This search looks among 12 sheets that contain selenium for a minimum direct gap of 1.431 eV within 0.050 eV. Candidates are taken one by one, and each is calculated with r2SCAN+D3(BJ) in the unnamed plane-wave code.

Earlier calculations provide the mean nearest-neighbour distance of all candidates, listed here.

```
candidate             form  mean nearest-neighbour distance (Å)
ScAsTeSe2     single layer                                2.731
Zr2HfSe6          3 layers                                2.673
PtSn2Se2S4        2 layers                                2.483
Bi4SeS5       single layer                                2.603
ScSbTe2Se     single layer                                2.852
ZrHf2Se4S2    single layer                                2.600
W2Mo3Se7S3    single layer                                2.466
In2SeS        single layer                                2.583
Sb4Se3S3          3 layers                                2.667
Ga3In3Te4Se2      2 layers                                2.611
WSeS              4 layers                                2.443
AgBiP2Se6     single layer                                2.328
```

Among sheets that contain selenium, a larger mean nearest-neighbour distance has mostly gone with a smaller minimum direct gap in earlier results. This guides which candidate to try next.

The search begins with ScAsTeSe2, for which the minimum direct gap is 0.451 eV. The value is too low. PtSn2Se2S4, whose mean nearest-neighbour distance is smaller at 2.483 Å, comes next and gives 1.584 eV. Because the last result is too high, the next choice is In2SeS, a crystal with a larger mean nearest-neighbour distance (2.583 Å). It gives 2.211 eV. The result for In2SeS moved away from the target, against the rule of thumb, so the mean nearest-neighbour distance is not the only factor. We continue the search. Since the result is above the target, the next candidate should have a larger mean nearest-neighbour distance. We choose Zr2HfSe6 (2.673 Å), which gives 1.401 eV. With this result inside the tolerance, the search stops here, after four runs.